Target: a minimum direct gap of 2.62 eV ± 0.08 eV. Candidates: 11 crystals of space group Imm2. Method: r2SCAN, VASP, one candidate per run.

The formation energy of each candidate is known from earlier calculations and is listed below.

| candidate | formation energy (eV/atom) |
|---|---|
| Hg2PbTe2Se | -0.23 |
| Mg5TeSe3S | -1.40 |
| Al3AsP2 | -0.71 |
| Al2GaAs3 | -0.57 |
| In3As2P | -0.38 |
| Al2GaP3 | -0.67 |
| Al3AsPN | -0.73 |
| LaAl2BiO6 | -2.99 |
| Al2SeS2 | -1.16 |
| Al2GaSb3 | -0.24 |
| B3Sb2As | 0.22 |

Within crystals of space group Imm2, the formation energy and the minimum direct gap have so far tended to move in opposite directions, those with a higher formation energy mostly having a smaller minimum direct gap. This informs the selection. The calculation of Al2SeS2, as first candidate, yields 1.65 eV. Below target. Next: Mg5TeSe3S, lower formation energy (-1.40 eV/atom). Result: 2.60 eV. That identifies the crystal in question, and the search stops here.